# Searching among crystals that contain tantalum for a prescribed formation energy

The formation energy is to be calculated, candidate by candidate, for 10 crystals that contain tantalum until one matches -3.1168 eV/atom within 0.1000 eV/atom. All runs use SevenNet-0 in SevenNet.

Each candidate's mean atomic mass, known in advance, is given in the table.

```
candidate	structure	mean atomic mass (u)
LaTaO4	Pmn2_1	64
TaRu2	cubic Laves	128
TiTaO4	Cmmm	49
Ti2TaC3	P-3m1	52
TaNb3O8	Pmmm	49
YScTaNbO8	P2	45
TiTaMo2	Imm2	105
TaNb5C3N3	P31m	60
Zr2TaWSi4	Pm	82
SrLi2Ta2O7	I4/mmm	48
```

For crystals that contain tantalum, a higher formation energy has mostly been found together with a higher mean atomic mass, and the selection relies on this.

Starting with TiTaO4, we obtain a formation energy of -2.8973 eV/atom.

This is too high, so a crystal with a lower mean atomic mass follows: YScTaNbO8, with 45 u. It gives -3.1670 eV/atom.

This crystal meets the target of -3.1168 eV/atom within the tolerance, so the search stops here.